For Ti (hcp), the pressure that gives a maximum zone-centre phonon frequency without LO shift of 269.7 cm⁻¹, within 2.0 cm⁻¹, is sought with MEAM calculations in LAMMPS. The search is limited to runs at 0, 3, 6, 9 and 12 GPa.

The search starts at 0 GPa and gets 256.7 cm⁻¹. The first run sat at the edge of the settings and fell short. Only one side is left to try. 6 GPa comes next and yields 281.0 cm⁻¹. A straight line through the last two runs reaches the target at about 3.2 GPa. The nearest available setting, 3 GPa, gives 269.4 cm⁻¹. The result lies within tolerance, and the search is complete after three runs.